I look for the biaxial strain in the (001) plane at which the density of ZrTiH2 (Pm) comes to 5.04 g/cm³, within 0.01 g/cm³, using PET-MAD-S 1.6 in UPET 0.3.1. I could only run the calculations at -1.5, -0.75, 0, +0.75 and +1.5 %.

I start at 0 %, which gives 5.09 g/cm³. So far the result is too high, and stretching a crystal usually lowers its density. I therefore tried +0.75 % next and got 5.04 g/cm³. It meets the target of 5.04 g/cm³ within the tolerance, so I made no further runs.